Among 10 crystals of two elements, one is sought whose band gap equals 3.84 eV within 0.20 eV. The candidates are calculated one after the other with RPBE in GPAW. The crystal structures had been relaxed with PBE+D3(BJ) before these calculations. The mean atomic mass is known for every candidate and is given in the following table.

```
candidate  structure  mean atomic mass (u)
Sb2Se3          R-3m                  96.1
MoS2        P6_3/mmc                  53.4
SnSe2      CdI2 type                  92.2
Nb2O5           Pmmn                  38.0
HfCl4           C2/c                  64.1
TiCl4           C2/c                  37.9
ZrCl4           C2/c                  46.6
MoS2       CdI2 type                  53.4
AsF5            I4/m                  28.3
VSe2       CdI2 type                  69.6
```

Among crystals of two elements, the band gap has in earlier results mostly fallen as the mean atomic mass rises, and the search is guided accordingly.

Starting with SnSe2, the calculated band gap is 0.42 eV. The value is too low. Taking ZrCl4 next, whose mean atomic mass is 46.6 u and thus lower, gives 3.53 eV. A straight line through the last two results puts the target at a mean atomic mass of about 42.1 u. Of the crystals left, Nb2O5 comes nearest, with 38.0 u. It gives 2.29 eV. The value for Nb2O5 departs from the target, contrary to expectation from the mean atomic mass. Other factors evidently play a part. The search proceeds. As the value falls short of the target, the next candidate should have a lower mean atomic mass. This is AsF5, at 28.3 u, which gives 3.81 eV. This crystal is therefore the one sought, and the search ends.